Selection from crystals of space group P4/mmm that contain cobalt for a given density of states near the Fermi level

8 crystals of space group P4/mmm that contain cobalt are candidates. Target density of states near the Fermi level: 0.7 states/eV per atom, within 0.1 states/eV per atom. Each is calculated in turn with vdW-DF-cx in SIESTA. Structures were relaxed beforehand with PBEsol.

Mean atomic mass, already known, for each candidate:

| candidate | mean atomic mass (u) |
|---|---|
| TiAlCo2 | 48 |
| FeCo2Ni | 58 |
| Co3Ir | 92 |
| FeCo2Pd | 70 |
| CoRuSi2 | 54 |
| Co3Cu | 60 |
| Co3Pd | 71 |
| FeCo2Pt | 92 |

In earlier results for crystals of space group P4/mmm that contain cobalt, the density of states near the Fermi level is mostly higher when the mean atomic mass is higher. This is used to pick candidates.

Run 1 is FeCo2Ni, with density of states near the Fermi level at 1.0 states/eV per atom. The result is too high, so TiAlCo2 follows, its mean atomic mass lower at 48 u. Result 0.7 states/eV per atom. This crystal lies within tolerance of the target, and the search is complete.